### Finding the pressure that gives CdZnS2 (P-4m2) a target c-axis lattice thermal conductivity at 300 K

The goal is the pressure that brings the c-axis lattice thermal conductivity at 300 K of CdZnS2 (P-4m2) to 10.59 W/(m K), within 0.09 W/(m K). We calculate with PET-MAD-S 1.6+D3(BJ) in UPET. Runs exist only at the following settings: 0, 0.5, 1 and 2 GPa.

Starting at 0 GPa, the calculation gives 11.44 W/(m K).

A value that is too high at the outermost setting leaves only one direction open. The search therefore tries 1 GPa next and obtains 10.60 W/(m K). The result is close enough to the target, and no further run is needed.